Finding the biaxial strain in the (0001) plane that gives ZnCd2HgS4 (P3m1) a chosen in-plane stress

The aim is to find the biaxial strain in the (0001) plane at which ZnCd2HgS4 (P3m1) has an in-plane stress of 1.573 GPa, within 0.200 GPa. The runs use r2SCAN in VASP. Calculations are available only at -1.6, -0.8, +0.8 and +1.6 %.

The search starts at +0.8 %. This gives 0.767 GPa.

The last result was too low. In general, more stretching needs more tensile stress. This led to +1.6 % as the next setting, with a result of 1.493 GPa. The value is within the tolerance of the target, so the search stopped.